### Which of the crystals that contain iodine has the bulk modulus we want

Here the search runs over 10 crystals that contain iodine: the aim is a bulk modulus of 47 GPa, within 1 GPa, and each candidate is calculated on its own with PET-MAD-S 1.6 in UPET 0.3.1.

The table that follows sets out the formation energy for each candidate, taken from earlier calculations.

| candidate | formation energy (eV/atom) |
|---|---|
| Rb5ICl4 (P4/mmm) | -2.0433 |
| CaAg2IN (P4/mmm) | -0.3270 |
| Cs2NaI3 (P-3m1) | -1.7665 |
| Sr2TlAsI2 (P-6m2) | -1.3884 |
| KNaI2 (R-3m) | -1.7180 |
| Cs2AgBiI5Br (I4mm) | -1.2027 |
| CsRbSI3Br3 (R3m) | -0.9602 |
| Ag10P2S8ICl3 (Cm) | -0.3920 |
| NaSr2SiI (P4mm) | -0.7203 |
| TlGeI3 (Cmcm) | -0.6323 |

For crystals that contain iodine, past results indicate that the formation energy and the bulk modulus tend to rise together. A higher formation energy therefore points to a higher bulk modulus, which informs the next choice.

For TlGeI3, the first crystal calculated, the bulk modulus is 19 GPa.

Too low, so we turn to a higher formation energy, choosing CaAg2IN (-0.3270 eV/atom), which gives 62 GPa.

A straight line through the last two points suggests a formation energy near -0.4335 eV/atom. Of those left, Ag10P2S8ICl3 (-0.3920 eV/atom) comes closest, and yields 47 GPa.

This is the crystal being sought, so the search ends here.